The question was which of 11 elemental crystals had a maximum zone-centre phonon frequency without LO shift of 1603.44 cm⁻¹, within 50.00 cm⁻¹. We calculated the maximum zone-centre phonon frequency without LO shift one candidate at a time, with optB86b-vdW in VASP 6.6.1.

The table shows the mean nearest-neighbour distance of the candidates, as found in earlier calculations.

```
candidate  structure  mean nearest-neighbour distance (Å)
Sn          I4_1/amd                                 3.05
C            diamond                                 1.55
C               R-3m                                 1.42
Ag               hcp                                 2.89
Te            P3_221                                 2.92
Si          P6_3/mmc                                 2.36
Be               hcp                                 2.21
Se            P3_221                                 2.46
Sn           diamond                                 2.86
Zr               hcp                                 3.17
Ru               hcp                                 2.64
```

For elemental crystals, earlier data linked mean nearest-neighbour distance and maximum zone-centre phonon frequency without LO shift. A larger mean nearest-neighbour distance mostly came with a lower maximum zone-centre phonon frequency without LO shift. That guided which candidate we tried.

We started with Si. It gave 501.69 cm⁻¹. The value fell short, so we moved to a smaller mean nearest-neighbour distance. C (R-3m), at 1.42 Å, gave 1573.57 cm⁻¹. This crystal met the target of 1603.44 cm⁻¹. The search ended.